### Screening crystals that contain tin for a chosen maximum zone-centre phonon frequency without LO shift

I searched 9 crystals that contain tin for one with a maximum zone-centre phonon frequency without LO shift of 451.1 cm⁻¹, allowing 20.0 cm⁻¹ either way. The maximum zone-centre phonon frequency without LO shift of each candidate came from a separate PBE calculation in VASP 6.6.1.

Earlier calculations give the volume per atom for every candidate, listed here:

```
candidate           volume per atom (Å³)
SnPbSeS (R3m)                      27.57
Ti3Sn (Cu3Au type)                 18.08
TiSn3O8 (Immm)                     12.15
Sn3N4 (I-43d)                      15.29
TiSnPb2O6 (R3m)                    13.52
Ca2ZrSnO6 (P4/mmm)                 13.82
In3Sn (Cmmm)                       27.66
CoRu2Sn (Heusler)                  14.86
RuSn2 (rutile)                     24.35
```

Earlier results for crystals that contain tin show that those with a larger volume per atom mostly have a lower maximum zone-centre phonon frequency without LO shift. That gives a sensible way to choose which candidate to try. The first candidate is TiSnPb2O6, and its maximum zone-centre phonon frequency without LO shift comes out at 739.4 cm⁻¹. The result is above the target. I therefore moved to a crystal with a larger volume per atom, namely Ti3Sn (18.08 Å³), which gives 236.6 cm⁻¹. The last two results, joined by a straight line, reach the target at a volume per atom near 16.13 Å³. Sn3N4 is the nearest remaining candidate, at 15.29 Å³, and comes out at 680.5 cm⁻¹. So the search ends here with no hit. It is worth seeing how that conclusion is reached. The results and the guiding rule together say the wanted crystal should have a volume per atom between 15.29 Å³ and 18.08 Å³, and when I checked the candidates we had not run yet, none of them fell between those values. The closest result was Ti3Sn's, at 236.6 cm⁻¹.